Which of the crystals that contain magnesium meets a target formation energy

Here the question is which of 14 crystals that contain magnesium reaches a formation energy of -1.68 eV/atom, within 0.10 eV/atom. We answer it by calculating one candidate after another with PBEsol in VASP.

For each candidate, earlier calculations already provide the mean nearest-neighbour distance. The following table summarises these values.

| candidate | mean nearest-neighbour distance (Å) |
|---|---|
| Mg3SiS (Imma) | 2.5391 |
| Mg4CdS5 (P3m1) | 2.4551 |
| MgZnPd2 (Heusler) | 2.6593 |
| Mg2TiSiO6 (Cm) | 1.7777 |
| MgZnTe2 (P6_3mc) | 2.6705 |
| La4MgZnO8 (Cmmm) | 2.1225 |
| MgZnCd2S2O2 (Amm2) | 2.1212 |
| MgAl4 (P-1) | 2.8437 |
| Mg2CdCu3Sb4 (P-42m) | 2.6715 |
| Mg4Bi2Se (P4/mmm) | 2.8809 |
| MgScS2I (I-4m2) | 2.5481 |
| Mg2ZnHgO4 (P4/mmm) | 2.2302 |
| Mg3Cu5 (C222) | 2.6119 |
| Mg2ZnCuO4 (P4mm) | 2.0917 |

Among crystals that contain magnesium, a larger mean nearest-neighbour distance mostly goes with a higher formation energy, as earlier results show. The search uses this to pick candidates.

1. We begin with Mg3Cu5 and obtain -0.01 eV/atom.
2. To bring the result down, the next candidate is Mg2ZnCuO4, whose mean nearest-neighbour distance of 2.0917 Å is smaller. It gives -1.87 eV/atom.
3. A linear estimate calls for a mean nearest-neighbour distance of about 2.1448 Å. The nearest candidate still untried is La4MgZnO8, at 2.1225 Å, and its result is -3.06 eV/atom.
4. For La4MgZnO8, the value moves the wrong way despite its mean nearest-neighbour distance, which shows the limits of the rule of thumb. The search continues. Since the value is too low, the search moves to Mg3SiS, whose mean nearest-neighbour distance is larger at 2.5391 Å. Its result is -0.46 eV/atom.
5. A straight line through the last two results puts the target at a mean nearest-neighbour distance of about 2.3436 Å. Of the candidates left, Mg4CdS5 comes nearest with 2.4551 Å, and it gives -1.26 eV/atom.
6. Too high, so we pick a crystal with a smaller mean nearest-neighbour distance. The choice is Mg2ZnHgO4, at 2.2302 Å, which gives -1.63 eV/atom.

The search therefore ends with this crystal, after six runs.